Among 11 films with (110) faces, we look for an ionisation energy of 4.884 eV within 0.100 eV, computing each candidate with AM05 in SIESTA. The following table gives the mean nearest-neighbour distance of the candidates, as obtained in earlier calculations.

| candidate | crystal structure | film | mean nearest-neighbour distance (Å) |
|---|---|---|---|
| ZnCl2(110) | I-42d | 10.3 Å | 2.247 |
| CsRbI2(110) | – | 11 Å, Rb at the surface | 3.653 |
| ZrNF(110) | half-Heusler | 7.3 Å | 2.087 |
| Li2ClF(110) | P4/mmm | 21.2 Å | 2.147 |
| YInP2(110) | – | 8 Å, Y at the surface | 2.617 |
| NaBr(110) | rock salt | 8.4 Å | 2.889 |
| CsTlI2(110) | – | 11 Å, Tl at the surface | 3.522 |
| HfO2(110) | I4_1/amd | 5.7 Å | 1.949 |
| GaAs(110) | zinc blende | 4.0 Å | 2.418 |
| CsI(110) | – | 11 Å, Cs at the surface | 3.743 |
| InN(110) | zinc blende | 12.5 Å | 2.147 |

Among films with (110) faces, a larger mean nearest-neighbour distance has mostly gone together with a lower ionisation energy in earlier results, and the search makes use of this. For CsTlI2(110), the first candidate, we obtain an ionisation energy of 5.561 eV. To lower the result, we pick CsI(110), whose mean nearest-neighbour distance is larger at 3.743 Å. The calculation gives 4.801 eV. With its value inside the tolerance around the target of 4.884 eV, this crystal completes the search after two runs.